Among 14 crystals that contain titanium, we want one with a Debye temperature of 614.4 K, give or take 20.0 K. The calculations use PET-OMAD-S in UPET and treat one candidate per run. Earlier calculations have already provided the volume per atom of these candidates. They are listed here.

```
candidate      structure  volume per atom (Å³)
MgTiO3               R-3                  10.2
TiNbMo2Si8            Pm                  13.9
Ti3VC2N2             R3m                   9.3
Ti3WSi4               Pm                  14.2
Hf2TiC2N           P-3m1                  11.2
Hf3Ti4N7            C2/m                  10.3
ZrTiGe2            P-6m2                  18.4
TiIrSb      half-Heusler                  19.1
TiTaNbN3            Amm2                  10.3
TiTa3C4            Pm-3m                  10.7
Ti3TaSi3Ge            Pm                  14.9
HfTiN2            P4/mmm                  10.4
HfTiB4              Pmmm                   9.1
Hf5TiMo2N4            C2                  13.9
```

The search is guided by a trend seen in earlier results for crystals that contain titanium. Those with a larger volume per atom mostly have a lower Debye temperature.

1. Our first calculation, for ZrTiGe2, gives a Debye temperature of 383.2 K.
2. The target lies above this result, so the search continues with TiNbMo2Si8, which has a smaller volume per atom of 13.9 Å³. It yields 543.0 K.
3. Fitting a straight line to the last two results places the target at a volume per atom of about 11.9 Å³. Hf2TiC2N, at 11.2 Å³, is the closest of those left, and its result is 592.1 K.
4. Drawing a straight line through the last two results, we expect the target near a volume per atom of 10.0 Å³. The closest remaining candidate is MgTiO3 at 10.2 Å³, which gives 722.2 K.
5. A straight line through the last two results puts the target at a volume per atom of about 11.0 Å³. Of the candidates left, TiTa3C4 comes nearest (10.7 Å³), and it gives 548.6 K.
6. The result is below the target. We move to a crystal with a smaller volume per atom, Hf3Ti4N7 at 10.3 Å³, and obtain 606.0 K.

Its result is within the tolerance, so the search stops here with this crystal as the answer.